**Adjusting strain along [001] under uniaxial stress to reach a chosen band gap in HfPtGe (half-Heusler)**

Goal: a band gap of 1.05 eV (tolerance 0.01 eV) for HfPtGe (half-Heusler), by adjusting the strain along [001] under uniaxial stress. Method: PBEsol in GPAW. In this setup, runs are possible only at 0, +0.8, +1.6 and +2.4 %.

At 0 %, the first result was 1.14 eV. I started at the end of the available range and got a value that was too high. That leaves only the settings on one side, and I continued with +1.6 %, which gave 1.08 eV. A straight line through the last two runs reaches the target at about +2.40 %. The nearest available setting is +2.4 %, which gave 1.05 eV. The result lies within the tolerance of the target, so no further runs are needed.